### Finding the pressure at which MnNi (CsCl type) reaches a target mean nearest-neighbour distance

I ask at which pressure the mean nearest-neighbour distance of MnNi (CsCl type) reaches 2.4942 Å, within 0.0040 Å, and answer this with PET-OMat-S calculations in UPET 0.3.1. I could only run calculations at 0, 4, 8 and 16 GPa, so the answer is restricted to these settings.

The initial run at 0 GPa gives a value of 2.5223 Å. At this point my result was too high. It is known that pressure usually brings the atoms closer together, so the next setting I chose was 8 GPa, and it yielded 2.4926 Å. This is close enough to 2.4942 Å to meet the tolerance, and I stopped there.